For 9 crystals that contain manganese, the Debye temperature is not yet known. The crystal that reaches 685 K, within 20 K, is located by calculating the candidates successively with PBEsol in VASP 6.6.1.

The mean nearest-neighbour distance of each candidate, known from earlier calculations, is listed in the table below.

```json
[
  {"candidate": "Mn3N", "structure": "P-6m2", "mean nearest-neighbour distance (Å)": 2.0528},
  {"candidate": "Cs2MnCl6", "structure": "Fm-3m", "mean nearest-neighbour distance (Å)": 2.5564},
  {"candidate": "Sr2TiMnO6", "structure": "Fm-3m", "mean nearest-neighbour distance (Å)": 2.0576},
  {"candidate": "MnSi", "structure": "CsCl type", "mean nearest-neighbour distance (Å)": 2.3965},
  {"candidate": "KMnBi", "structure": "P4/nmm", "mean nearest-neighbour distance (Å)": 3.0344},
  {"candidate": "CsMnSb", "structure": "P4/nmm", "mean nearest-neighbour distance (Å)": 3.0356},
  {"candidate": "SrMnWO6", "structure": "P312", "mean nearest-neighbour distance (Å)": 1.9660},
  {"candidate": "VMn", "structure": "CsCl type", "mean nearest-neighbour distance (Å)": 2.4571},
  {"candidate": "MnAu3", "structure": "Cu3Au type", "mean nearest-neighbour distance (Å)": 2.8566}
]
```

The choice follows a trend seen in earlier results for crystals that contain manganese, in which a larger mean nearest-neighbour distance mostly goes with a lower Debye temperature.

For VMn, the first candidate, the calculation yields 602 K. This is too low, so a crystal with a smaller mean nearest-neighbour distance is taken next: MnSi, whose mean nearest-neighbour distance is 2.3965 Å. It gives 652 K. Being too low, this result points to a crystal with a smaller mean nearest-neighbour distance. The choice falls on Sr2TiMnO6 (2.0576 Å), which yields 683 K. Since this result is within the tolerance, the crystal in question is the one looked for.